## Selecting a crystal by effective electron mass from crystals that contain aluminium

Which of 15 crystals that contain aluminium has an effective electron mass of 0.20 mₑ, within 0.01 mₑ? The effective electron mass is calculated with r2SCAN in GPAW, one candidate at a time. Structural relaxation preceded these calculations and used PBE.

Earlier calculations give the minimum direct gap of each candidate:

| candidate | minimum direct gap (eV) |
|---|---|
| Al4AsP3 (P-43m) | 1.64 |
| AlInO3 (R32) | 3.24 |
| AlInP2 (P-4m2) | 2.07 |
| AlGaInN3 (Cc) | 2.02 |
| YScAlN3 (P3m1) | 1.98 |
| Al5InN6 (R3) | 3.37 |
| Al3Sb2As (P3m1) | 0.76 |
| AlGa2As2P (P3m1) | 1.24 |
| AlAgO2 (R-3m) | 3.39 |
| Al4As3P (P3m1) | 2.20 |
| Al3AsP2 (P3m1) | 2.81 |
| Al5BN6 (R3) | 4.95 |
| Al3GaIn2N6 (P31m) | 1.87 |
| YAlO3 (R-3c) | 5.69 |
| Al4Sb2AsP (Pm) | 1.08 |

For crystals that contain aluminium, earlier results link a larger minimum direct gap to a larger effective electron mass in most cases. The choice of the next candidate follows this trend.

The first candidate is AlGa2As2P, with an effective electron mass of 0.10 mₑ. Since the value lies below the target, Al3GaIn2N6 is chosen next for its larger minimum direct gap of 1.87 eV. It yields 0.20 mₑ. This crystal meets the target of 0.20 mₑ within the tolerance and is the one that was looked for.